**Finding the biaxial strain in the (001) plane at which ZrN (rock salt) reaches a target mean nearest-neighbour distance**

At which biaxial strain in the (001) plane does the mean nearest-neighbour distance of ZrN (rock salt) reach 2.252 Å, within 0.003 Å? We answer this with PBE calculations in VASP 6.6.1. The choice is limited to -3, -2, -1 and 0 %. A run at a setting in between is not possible.

Our first calculation is at 0 %. It yields 2.298 Å. With the value too high, and knowing that stretching a crystal usually moves its atoms apart, we choose -1 %. This run gives 2.275 Å.

A straight line through the last two runs reaches the target at about -2.0 %. The nearest available setting is -2 %. It gives 2.252 Å. This is close enough to 2.252 Å. The search ends after three runs.

Each run is shown below, in the order in which it was made.

```
strain (%)  mean nearest-neighbour distance (Å)
0                                         2.298
-1                                        2.275
-2                                        2.252
```